Using r2SCAN in the unnamed code, we search for the biaxial strain in the plane normal to [001] at which the volume per atom of ZnSe (zinc blende) equals 22.45 Å³ within 0.03 Å³. You can only run the calculation at the following settings: -3, -2.5, -2, -1.5, -1, -0.5 and 0 %.

Our first run is at -2 %. The result is 22.33 Å³. At this point the result is too low, and stretching a crystal usually gives it more volume. The search therefore continues with -1.5 %, which yields 22.44 Å³. That is close enough to the target of 22.45 Å³, and we stop after two runs.